The target was a formation energy of -1.28 eV/atom, within 0.10 eV/atom, among 14 crystals of space group Amm2. Each candidate was calculated separately with PW91 in SIESTA 5.4.2. The volume per atom of each candidate was known from earlier calculations and is listed in the table below.

| candidate | volume per atom (Å³) |
|---|---|
| TiTaAl4 | 16.4 |
| TiAl4Mo | 15.8 |
| Mg3CdS4 | 25.4 |
| BaTiO3 | 13.4 |
| TiNbAl4 | 16.5 |
| HfTiNb2Si8 | 15.4 |
| Ca2Ti2SO5 | 14.3 |
| CaTi2PbSO5 | 15.1 |
| Cs2Pb2Br3Cl3 | 37.5 |
| AlIn3BiAs3 | 30.7 |
| Ti2Pb2SO5 | 15.9 |
| AlInBi2 | 29.1 |
| LaHfCoAu | 21.2 |
| HfTiPb2O6 | 13.8 |

Earlier results for crystals of space group Amm2 had shown that those with a larger volume per atom mostly had a higher formation energy. This guided the choice of candidates.

Calculation began with HfTiPb2O6, whose formation energy came out at -2.60 eV/atom.

The result fell short of the target, and Mg3CdS4, whose volume per atom was 25.4 Å³, was chosen for its larger volume per atom. It gave -1.26 eV/atom.

With this result, the crystal that had been sought was found after two runs.